**Selecting from cadmium vacancies a crystal with a wanted defect formation energy**

Task: search 13 cadmium vacancies for a defect formation energy of 2.741 eV within 0.100 eV, running PET-OMat-S+D3(BJ) in UPET for one candidate at a time.

From earlier calculations, the candidates have the following values of outward shift of the neighbours.

<table>
<tr><th>candidate</th><th>crystal structure</th><th>defect</th><th>mean outward shift of neighbours (Å)</th></tr>
<tr><td>MgZnCdO3</td><td>P3m1</td><td>Cd vacancy (site 1 of 2), cell of 35 atoms</td><td>0.10</td></tr>
<tr><td>MgZn2CdS4</td><td>P3m1</td><td>Cd vacancy, cell of 31 atoms</td><td>-0.19</td></tr>
<tr><td>Cd2TeSe</td><td>R3m</td><td>Cd vacancy (next to 1 Se and 3 Te), cell of 27 atoms</td><td>-0.40</td></tr>
<tr><td>Cd6SeS5</td><td>Cm</td><td>Cd vacancy (site 4 of 6), cell of 23 atoms</td><td>-0.22</td></tr>
<tr><td>CdGeAs2</td><td>I-42d</td><td>Cd vacancy, cell of 31 atoms</td><td>-0.39</td></tr>
<tr><td>MgZn2CdO4</td><td>Pm</td><td>Cd vacancy, cell of 31 atoms</td><td>0.07</td></tr>
<tr><td>Ga2CdSe4</td><td>I-4</td><td>Cd vacancy, +3% biaxial strain in the (001) plane, cell of 34 atoms</td><td>-0.30</td></tr>
<tr><td>MgCd4Te4S</td><td>Cm</td><td>Cd vacancy (site 1 of 4), cell of 29 atoms</td><td>-0.37</td></tr>
<tr><td>Cd6TeSe2S3</td><td>Cm</td><td>Cd vacancy (site 5 of 6), cell of 35 atoms</td><td>-0.13</td></tr>
<tr><td>CdHg3Te4</td><td>P-43m</td><td>Cd vacancy, cell of 31 atoms</td><td>-0.40</td></tr>
<tr><td>CdBiBrO2</td><td>P2_1/m</td><td>Cd vacancy, cell of 29 atoms</td><td>0.17</td></tr>
<tr><td>ZnCdHgSe3</td><td>Imm2</td><td>Cd vacancy, cell of 29 atoms</td><td>-0.32</td></tr>
<tr><td>Cd3Te2Se</td><td>P3m1</td><td>Cd vacancy (next to 3 Se and 1 Te), cell of 23 atoms</td><td>-0.20</td></tr>
</table>

Use the trend found earlier for cadmium vacancies: a larger outward shift of the neighbours mostly means a higher defect formation energy. The first candidate is the Cd vacancy in MgCd4Te4S, with a defect formation energy of 2.561 eV. Too low, so the next pick has a larger outward shift of the neighbours: the Cd vacancy in ZnCdHgSe3, -0.32 Å, giving 2.743 eV. The search ends here: this crystal is the one sought, after two runs.